In search of the right strain along [110] under uniaxial stress: the uniaxial stress of Si4Ge5Sn (I-4m2)

Calculations with PBEsol, performed in VASP, are used to locate the strain along [110] under uniaxial stress at which Si4Ge5Sn (I-4m2) has a uniaxial stress of -1.0 GPa, within 0.1 GPa. Within this study, a crystal can be computed at -1, -0.5, +0.5 and +1 % only.

At +1 %, the starting point, the calculation returns 1.0 GPa. It is well established that more stretching needs more tensile stress. As the current result was too high, the setting +0.5 % was the sensible next choice, and it returned 0.5 GPa.

A straight line through the last two runs reaches the target at about -1.00 %. The nearest available setting is -1 %, which gives -1.0 GPa. This meets the target within the tolerance, and three runs were needed in all.